**Locating the biaxial strain in the (0001) plane at which GaIn3O6 (R3) attains a target volume per atom**

This study identifies, by calculation, the biaxial strain in the (0001) plane required for the volume per atom of GaIn3O6 (R3) to equal 11.656 Å³ within 0.020 Å³. All runs use r2SCAN+D3(BJ) as implemented in the unnamed plane-wave code. No settings other than -1.2, 0, +1.2 and +2.4 % were included in the calculations.

At 0 %, the first run returns 11.797 Å³. The present value is too high. Because stretching a crystal usually gives it more volume, the appropriate next setting is −1.2 %, and this yields 11.655 Å³.

The target is reproduced within the tolerance, and the search terminates at this point. The interpolated setting for exactly 11.656 Å³ is approximately −1.19 %.